**Finding a crystal with a target elastic constant C13 among crystals that contain antimony**

Among 13 crystals that contain antimony, we look for an elastic constant C13 of 9.27 GPa within 2.00 GPa, calculating one candidate after another with PET-OMat-S+D3(BJ) in UPET. Earlier calculations give the mean nearest-neighbour distance of each candidate:

| candidate | mean nearest-neighbour distance (Å) |
|---|---|
| BiSbSe2 (P3m1) | 2.89 |
| CsHgSb (P6_3/mmc) | 3.23 |
| Ga4In3Sb7 (R3m) | 2.69 |
| BiSbSe2S (R3m) | 2.81 |
| B2SbAs (P3m1) | 2.12 |
| Sb2Te2S (R3m) | 2.90 |
| Na3SbS3 (R3c) | 2.62 |
| RbMgSb (P4/nmm) | 3.17 |
| Hf2InPt2Sb (I-42d) | 2.72 |
| Al2InSbAs2 (I-4m2) | 2.54 |
| Al2Ga2InSb5 (R3m) | 2.67 |
| BiSbI6 (R3) | 3.04 |
| Al3SbAs2 (P3m1) | 2.49 |

Among crystals that contain antimony, a larger mean nearest-neighbour distance has mostly gone with a lower elastic constant C13 in earlier results, and the search uses this as a guide. We begin with RbMgSb, which gives 14.09 GPa. The result exceeds the target. We move to a larger mean nearest-neighbour distance and take CsHgSb (3.23 Å), which yields 8.42 GPa. This is within the tolerance, so this crystal is the one sought.